Search among crystals of space group R3m for a specified cohesive energy

For a set of 9 crystals of space group R3m, a candidate with a cohesive energy of 2.8 eV/atom, within 0.1 eV/atom, was sought. The calculations were performed with the unnamed code with VASP 6.6.1 and AFQMC, one candidate at a time. All calculations were performed on geometries previously relaxed with HSE06+D3. The mean atomic mass of each candidate, which is already known, is listed in the following table.

```
candidate  mean atomic mass (u)
CSO                       20.02
CuCN                      29.85
AuCN                      74.33
InBiS3                    84.00
TeCO                      51.87
InBiSe3                  112.14
AgCN                      44.63
SeCO                      35.66
InBiTe3                  141.32
```

Earlier results for crystals of space group R3m show that those with a higher mean atomic mass mostly have a lower cohesive energy. This trend was used to guide the choice of candidates.

A value of 3.1 eV/atom was obtained for the first candidate, InBiSe3.

The result lay above the target. Accordingly, a candidate with a higher mean atomic mass was selected, namely InBiTe3 (141.32 u), which gave 2.8 eV/atom.

This crystal matches the target of 2.8 eV/atom within the tolerance and was accordingly taken as the result of the search.